Calculations with r2SCAN+rVV10 in the unnamed plane-wave code are made for one candidate at a time to find which of 12 crystals that contain iron has a density of states near the Fermi level of 0.568 states/eV per atom to within 0.030 states/eV per atom. Prior to these calculations, all structures had been relaxed with PBE. The table below gives the mean atomic mass of every candidate, known in advance.

```json
[
  {"candidate": "SrZrFe2O6 (P4/mmm)", "mean atomic mass (u)": 39},
  {"candidate": "FeCoNi (P3m1)", "mean atomic mass (u)": 58},
  {"candidate": "MnFeNi (I4mm)", "mean atomic mass (u)": 56},
  {"candidate": "Fe4Co3Pt (P4/mmm)", "mean atomic mass (u)": 74},
  {"candidate": "Fe3CoNiPd (Amm2)", "mean atomic mass (u)": 65},
  {"candidate": "Fe2CoNi (Cm)", "mean atomic mass (u)": 57},
  {"candidate": "FeNi3 (Pmmn)", "mean atomic mass (u)": 58},
  {"candidate": "Fe3Co2Ni (P-3m1)", "mean atomic mass (u)": 57},
  {"candidate": "LaYFe2O6 (P4/mmm)", "mean atomic mass (u)": 44},
  {"candidate": "SrFe2SnO6 (P4/mmm)", "mean atomic mass (u)": 41},
  {"candidate": "Fe4Co3Ni (P4/mmm)", "mean atomic mass (u)": 57},
  {"candidate": "Fe3RuN (C2)", "mean atomic mass (u)": 57}
]
```

For crystals that contain iron, earlier results link a higher mean atomic mass to a mostly higher density of states near the Fermi level. The next candidate is chosen on that basis.

Starting with FeCoNi, the calculated density of states near the Fermi level is 0.950 states/eV per atom. This is too high, so a crystal with a lower mean atomic mass is next: LaYFe2O6, with 44 u. It gives 0.305 states/eV per atom. Below target. The next candidate, MnFeNi, has a higher mean atomic mass of 56 u and returns 0.559 states/eV per atom. This is the crystal that was looked for, and the search ends.